We want the biaxial strain in the (110) plane that brings the in-plane stress of NbAs (I4_1md) to 5.19 GPa, with a tolerance of 0.70 GPa. To find it, we run calculations with r2SCAN in the unnamed plane-wave code at several settings. Keep in mind that results can be obtained for -2, -1, +1 and +2 % only, so those are the settings we can check.

Run one is at -1 % and yields -4.19 GPa. With the result too low, we use a piece of physics: more stretching needs more tensile stress. That puts the next setting at +1 %, and the calculation gives 3.75 GPa. We moved in the right direction, just not far enough. The next run, at +2 %, gives 7.04 GPa. No setting meets the target. The neighbouring settings +1 % and +2 % give results on either side of 5.19 GPa, yet both miss the tolerance. Of the two, +1 % comes closest with 3.75 GPa. Drawing a straight line between them, we would expect the target at about +1.4 %.

To keep track of the steps, the following table gives each run in turn, starting with the first.

```
strain (%)  in-plane stress (GPa)
-1                          -4.19
1                            3.75
2                            7.04
```